At which biaxial strain in the (0001) plane does the in-plane stress of WMoN2 (P-3m1) come to -11.3 GPa, within 2.0 GPa? I answered this with PBEsol calculations in VASP. Runs can be done at -2, -1, +1 and +2 % and at no other setting.

I began with a run at +2 % and got 13.1 GPa.
The current value is too high. More stretching needs more tensile stress, so I chose +1 % as the next setting. It gave 6.7 GPa.
The last two runs put the target at about -1.8 % on a straight line. At -2 %, the nearest available setting, I got -15.9 GPa.
Drawing a straight line through the last two results, I expected the target near -1.4 %. The closest setting I could use was -1 %, which gave -7.4 GPa.
No setting met the tolerance. The target of -11.3 GPa lies between the results for -2 % and -1 %, which are neighbouring settings, but neither result is close enough. The closer of the two is -1 %, at -7.4 GPa. A straight line between the two results reaches the target at about -1.5 %.